Target for this search: an ionisation energy of 6.3 eV, within 0.1 eV, among 10 films with (110) faces that contain oxygen. The candidates are calculated one by one with PBE in GPAW 26.7.0. From previous calculations, the following values of the mean nearest-neighbour distance are known for the candidates.

| candidate | crystal structure | film | mean nearest-neighbour distance (Å) |
|---|---|---|---|
| Ge6P2N4O3(110) | – | 9 Å, P at the surface | 1.86 |
| Mg2As2O7(110) | C2/m | 15.5 Å | 1.78 |
| MgCdO2(110) | P4/mmm | 11.5 Å | 2.21 |
| BiVO4(110) | I4_1/amd | 5.2 Å | 1.81 |
| NbNO(110) | I4_1md | 9.7 Å | 1.89 |
| HfSnO4(110) | I4_1md | 9.7 Å | 2.03 |
| Pb2ClOF(110) | Cmme | 5.3 Å | 2.32 |
| TiO2(110) | I4_1/amd | 5.4 Å | 1.83 |
| Ge6As2N4O3(110) | – | 9 Å, As at the surface | 1.89 |
| SiGeO4(110) | C222_1 | 10.1 Å | 1.68 |

The choice is guided by a trend seen in earlier results for films with (110) faces that contain oxygen: where the mean nearest-neighbour distance is larger, the ionisation energy is mostly lower.

Starting with MgCdO2(110), the result was 4.2 eV.

Too low. Following the rule of thumb, NbNO(110) was chosen next for its smaller mean nearest-neighbour distance of 1.89 Å, and it gave 6.3 eV.

This identifies the crystal in question, and no further candidates were examined.